There are 11 point defects in crystals that contain oxygen to choose from. We look for one with a change in volume per atom of 6.20 %, within 0.30 %. The change in volume per atom is calculated with SevenNet-0 in SevenNet 0.13.0, one candidate at a time.

We start from known values. The table shows the distance to the site's neighbours of each candidate, taken from earlier calculations.

| candidate | crystal structure | defect | mean distance to neighbours (Å) |
|---|---|---|---|
| ZrHfTiGeO8 | I-4 | Nb-doped, cell of 48 atoms | 2.16 |
| RuO2 | P4_2/mnm | Sb-doped, cell of 24 atoms | 2.04 |
| PbO2 | P4_2/mnm | Br-doped, cell of 24 atoms | 2.72 |
| MnSO4 | Cmcm | 12.5% N | 1.58 |
| LuYO2F2 | R3m | S-doped, cell of 24 atoms | 2.87 |
| In2O3 | R-3c | As-doped, cell of 30 atoms | 2.17 |
| Mg3Zn2CdO6 | P3m1 | Ni-doped, cell of 36 atoms | 2.02 |
| TaNbAl2O8 | Cm | Cd-doped, cell of 36 atoms | 2.23 |
| HfNb3O8 | Immm | N-doped, cell of 24 atoms | 2.07 |
| YNbO4 | P2/c | 12.5% N | 2.00 |
| CsGaRe2O6 | P4/mmm | 8.33% N | 1.85 |

Earlier data on point defects in crystals that contain oxygen help here. In these, the change in volume per atom is mostly larger where the distance to the site's neighbours is larger. This tells us which candidate to try.

The first calculation is for Nb-doped ZrHfTiGeO8. It gives −0.24 %. The last result is too low. We therefore try Br-doped PbO2, whose distance to the site's neighbours of 2.72 Å is larger. This gives 6.27 %. This crystal meets the tolerance. The search ends after two runs.